## Screening crystals of space group R-3m by volume per atom

The task: find, among 13 crystals of space group R-3m, a crystal whose volume per atom equals 11.84 Å³ to within 0.20 Å³. PET-OMat-S calculations in UPET handle one candidate at a time. For each candidate, the mean atomic mass is already known:

```json
[
  {"candidate": "InNi", "mean atomic mass (u)": 86.8},
  {"candidate": "Sc3Ga2N5", "mean atomic mass (u)": 34.4},
  {"candidate": "Zr2W3N5", "mean atomic mass (u)": 80.4},
  {"candidate": "MgPtO2", "mean atomic mass (u)": 62.8},
  {"candidate": "Ti2C", "mean atomic mass (u)": 35.9},
  {"candidate": "CdPb3Se4", "mean atomic mass (u)": 131.2},
  {"candidate": "Li3PdRu3O8", "mean atomic mass (u)": 37.2},
  {"candidate": "Li2MgMn3O8", "mean atomic mass (u)": 23.6},
  {"candidate": "CoPt", "mean atomic mass (u)": 127.0},
  {"candidate": "TaNbW2Mo4", "mean atomic mass (u)": 128.2},
  {"candidate": "Sc2Fe17C3", "mean atomic mass (u)": 48.9},
  {"candidate": "YInN2", "mean atomic mass (u)": 57.9},
  {"candidate": "CrPd3", "mean atomic mass (u)": 92.8}
]
```

Earlier results for crystals of space group R-3m show that those with a higher mean atomic mass mostly have a larger volume per atom. We use this to guide the choice. First we compute Sc3Ga2N5 and find a volume per atom of 10.84 Å³. The value lies below the target, so the next candidate has a higher mean atomic mass: Li3PdRu3O8 at 37.2 u, giving 10.38 Å³. The result for Li3PdRu3O8 moves away from the target, against the rule of thumb, so the mean atomic mass is not all that counts. The search continues. We need a higher mean atomic mass and take Sc2Fe17C3, with 48.9 u. It returns 11.79 Å³. With this the target 11.84 Å³ is reached, and this crystal is our answer. The search uses three runs.